This section asks what biaxial strain in the (0001) plane brings the maximum zone-centre phonon frequency without LO shift of Zr3N (R-3c) to 534 cm⁻¹. A tolerance of 1 cm⁻¹ applies, and the calculations use PET-OMAD-S in UPET 0.3.1. The accessible settings are limited to -2.25, -1.5, -0.75 and 0 %.

A first run at 0 % gives 517 cm⁻¹. The first run used an extreme setting, and its value was too low. Only settings on one side therefore remain. The next run uses -0.75 %. It gives 526 cm⁻¹. A straight line through the last two runs reaches the target at about -1.42 %. The nearest available setting is -1.5 %, which gives 534 cm⁻¹. This lies within the tolerance of the target, and the search ends.